For SnO2 (C2/m), I searched for the share of Sn replaced by Zr that sets its density to 4.61 g/cm³, within 0.06 g/cm³, using PET-OMat-S+D3(BJ) in UPET 0.3.1. The settings available to me were limited to 0, 25, 50, 75 and 100 %.

I started at 0 % and got 5.81 g/cm³. At the edge of the available range, the first setting gives a value above the target. The search is thus restricted to one side. Setting 25 % is tried next and yields 5.48 g/cm³.

A straight line through the last two runs reaches the target at about 91 %. The nearest setting available is 100 %, and it gives 4.58 g/cm³. That result lies within the tolerance, so three runs were all it took.